### Selection of crystals of space group Cm by minimum direct gap

The aim is to identify, among 12 crystals of space group Cm, a crystal whose minimum direct gap is 0.918 eV within 0.100 eV. Calculations with LDA in CP2K are performed on one candidate at a time.

For each candidate the volume per atom is known from prior calculations, as set out below.

```
candidate   volume per atom (Å³)
Al7As2P3N2                 17.05
Zn3Cd3SeS5                 21.93
ZrSnSe3S                   23.91
Si13Ge                     19.71
Ge2SnTe3                   27.65
Mo4Se5S3                   18.69
Si7SnC8                    10.66
In5BP6                     22.02
Ga3InAsP3                  21.56
ScAlO3                     10.37
ScAl4GaN6                  10.89
Al3B3PN5                   11.60
```

Earlier results for crystals of space group Cm show that those with a larger volume per atom mostly have a smaller minimum direct gap, and this tendency guides the choice of candidates. For Al3B3PN5, the first candidate, the minimum direct gap is found to be 1.674 eV. The value lies above the target. The next candidate is therefore Al7As2P3N2, with a larger volume per atom of 17.05 Å³, and its calculation yields 0.875 eV. This crystal thus satisfies the condition of the search, which ends here.